Among 13 crystals of four elements, which one has an effective hole mass of 0.80 mₑ, within 0.10 mₑ? We calculate the effective hole mass one candidate at a time with r2SCAN in VASP 6.6.1. The starting point is a set of structures relaxed with PBE, a different method from the one behind these results.

Earlier calculations provide the band gap for all of the candidates, collected in this table:

```
candidate,structure,band gap (eV)
CaSc2SnO6,R3,4.0
AlGa4P2N3,Cm,0.4
Sc2AlInN4,P3m1,2.3
Li2TaNbO6,P4/m,2.4
Sr2CaHf2O7,I4mm,4.1
HfTi2SnO8,P3m1,4.3
YAl2InN4,P3m1,1.8
Al12SbAs8P3,Cm,1.7
CaBe2AsP,C2/m,0.9
CaLi3MnP3,R-3,0.6
AlBiTeO2,I4mm,0.3
Ba4TaGaO8,C2/m,3.5
YAl2Ga3N6,Cm,2.4
```

For crystals of four elements, earlier results show that the band gap and the effective hole mass mostly rise together, with a larger band gap going along with a larger effective hole mass, and that guides the search.

The first calculation is for AlBiTeO2, and the result is 0.26 mₑ.

The value is too low. The next choice is therefore CaBe2AsP, which has a larger band gap of 0.9 eV, and its result is 0.25 mₑ.

The rule of thumb let us down with CaBe2AsP, whose result moved away from the target. The band gap is only part of the picture, and we continue. Since that is too low, Al12SbAs8P3, with a larger band gap of 1.7 eV, is next. Result: 0.29 mₑ.

We're below the target, so we pick Li2TaNbO6, whose band gap of 2.4 eV is larger. That gives 1.75 mₑ.

Drawing a straight line through the last two points, the target should sit near a band gap of 1.9 eV. The closest remaining candidate is YAl2InN4, at 1.8 eV, which gives 0.72 mₑ.

So this is the crystal we were looking for.